## A target mean nearest-neighbour distance among crystals that contain zirconium

Goal: among 9 crystals that contain zirconium, one with a mean nearest-neighbour distance of 2.035 Å, within 0.030 Å. The mean nearest-neighbour distance is calculated per candidate with SevenNet-0 in SevenNet.

The following table gives the known mean atomic mass for each candidate.

```
candidate            mean atomic mass (u)
Ba3Zr2TaO9 (P4/mmm)                 61.29
ZrTi2O6 (C2)                        31.44
La2ZrCuS6 (Fm-3m)                   62.50
ZrHfPb2O6 (Fm-3m)                   78.01
ZrVSe4 (Pc)                         76.34
ZrSi3O8 (P-4m2)                     25.29
CaZrIn3Sn3 (P4mm)                  103.99
ZrSnO4 (Cmmm)                       45.66
Zr3TiO8 (Pmm2)                      37.46
```

Earlier results for crystals that contain zirconium show that those with a higher mean atomic mass mostly have a larger mean nearest-neighbour distance. This guides the choice of the next candidate. Starting with ZrVSe4, we get 2.588 Å. We need a lower value and therefore a lower mean atomic mass. The next candidate, ZrSnO4 (45.66 u), yields 2.101 Å. Drawing a straight line through the last two results gives a mean atomic mass of about 41.50 u for the target. Next, then, is Zr3TiO8 (37.46 u), with 2.014 Å. The result matches the target of 2.035 Å, so this is the crystal sought. The search ends after three runs.